I want the biaxial strain in the (110) plane that brings the mean nearest-neighbour distance of Al (fcc) to 2.7537 Å, within 0.0050 Å, and I find it through MEAM calculations in LAMMPS. Runs are possible at -3.6, -2.4, -1.2 and 0 %, and at no settings outside this list.

My first run is at 0 % and gives 2.8600 Å. At this point the result was too high. It is known that stretching a crystal usually moves its atoms apart, so the next run used -2.4 % and gave 2.7914 Å. A straight line through the last two runs reaches the target at about -3.7 %. The nearest available setting is -3.6 %, which gives 2.7570 Å. That is within the tolerance, so the search stops here.